Which of 13 crystals with the antifluorite structure has a minimum optical phonon frequency of 83.11 cm⁻¹, within 7.00 cm⁻¹? To answer this, I calculated the minimum optical phonon frequency of one candidate after another with PET-MAD-S 1.6 in UPET. From earlier calculations, I have the following values of volume per atom for the candidates.

```
candidate  volume per atom (Å³)
In2Ge                     26.51
Al2Cu                     15.94
Rb2S                      38.88
In2Au                     23.68
Zn2Ge                     17.77
Li2Se                     17.86
Li2Te                     22.84
Mg2Pd                     20.71
Ga2Au                     18.84
Al2Pd                     17.26
Li2O                       7.97
Mg2Sn                     25.64
Ga2Pt                     17.54
```

Earlier results for crystals with the antifluorite structure show that those with a larger volume per atom mostly have a lower minimum optical phonon frequency. I used this to guide the choice of the next candidate. Starting with Li2Se, I obtain 279.61 cm⁻¹. Since the result exceeds the target, the next candidate has a larger volume per atom. I took In2Ge (26.51 Å³) and obtained 98.40 cm⁻¹. Because this is too high, I picked Rb2S next, with a larger volume per atom (38.88 Å³). The calculation yields 80.06 cm⁻¹. The search therefore ends here, with this crystal as the one sought.